Which of 10 films that contain gallium has a work function of 4.746 eV, within 0.050 eV? To find out, we calculate the work function with PBE in the unnamed code for one candidate after another. Earlier calculations give the mean nearest-neighbour distance for every candidate, as shown in the following table.

\begin{tabular}{lrrr}
\hline
candidate & crystal structure & film & mean nearest-neighbour distance (Å) \\
\hline
Ca3Al2GaSb(100) & Imm2 & 4.3 Å & 2.84 \\
Ga2CO(11-20) & P3m1 & 10.0 Å & 1.95 \\
Sc3GaIn2N6(100) & C2/m & 9.7 Å & 2.10 \\
GaIn4Bi3As2(100) & I-4m2 & 6.9 Å & 2.77 \\
Ga2SbN(110) & – & 9 Å, N at the surface & 2.20 \\
AlGa2P2N(010) & – & 12 Å, N at the surface & 2.15 \\
Ga3AlN4(010) & C2/m & 4.5 Å & 2.04 \\
SrAl2GaSi(11-20) & P-3m1 & 6.3 Å & 2.64 \\
GaFe3(111) & – & 8 Å, Fe at the surface & 2.52 \\
GaBi(100) & P4/nmm & 11.7 Å & 2.90 \\
\hline
\end{tabular}

For films that contain gallium, earlier results suggest that a larger mean nearest-neighbour distance usually comes with a smaller work function, and the search follows this.

For the first candidate, GaBi(100), the work function comes out as 4.165 eV.

Since the value falls short of the target, GaFe3(111) was taken next because of its smaller mean nearest-neighbour distance of 2.52 Å. The result is 4.777 eV.

This crystal is the one the search was for. It took two runs to find it.